PET-OMat-S calculations in UPET 0.3.1 are run on 9 crystals that contain tantalum, one at a time, until one shows a maximum zone-centre phonon frequency without LO shift of 314.5 cm⁻¹ within 10.0 cm⁻¹. Known volumes per atom from earlier calculations, one per candidate:

```
candidate   structure  volume per atom (Å³)
Ta5Al2C3         R-3m                13.883
Ta3NbN2          P3m1                13.626
HfTa2Si6         C222                15.186
TaSiSn         P3_212                17.887
Ta3Nb3Sb2        Pmm2                18.794
TaWSi2Ge2          C2                15.105
Ta2AlC            R3m                14.527
Hf4Ta3VSi8       Pmm2                16.672
TaC           WC type                11.613
```

The choice follows a trend from earlier results for crystals that contain tantalum: where the volume per atom is larger, the maximum zone-centre phonon frequency without LO shift is mostly lower. The search starts with Ta3NbN2, which yields 559.1 cm⁻¹. Since the value exceeds the target, we pick TaSiSn, with a larger volume per atom of 17.887 Å³. Its result is 310.9 cm⁻¹. With this result, the crystal fits the target of 314.5 cm⁻¹, and no further candidates are needed. The search took two runs.